## Search for the biaxial strain in the (001) plane that gives ScN (rock salt) the wanted density

Calculations with PBE (Quantum ESPRESSO) were used to establish which biaxial strain in the (001) plane brings the density of ScN (rock salt) to 4.27 g/cm³, with a tolerance of 0.01 g/cm³. Runs are restricted to 0, +1.2, +2.4 and +3.6 %.

A value of 4.05 g/cm³ is obtained in the first run, at +3.6 %.

It is known that stretching a crystal usually lowers its density. With the current value too low, +2.4 % is chosen next and yields 4.12 g/cm³.

A straight line through the last two runs reaches the target at about -0.2 %. The nearest available setting is 0 %, which gives 4.27 g/cm³.

That is close enough to 4.27 g/cm³, and the search concludes after three runs.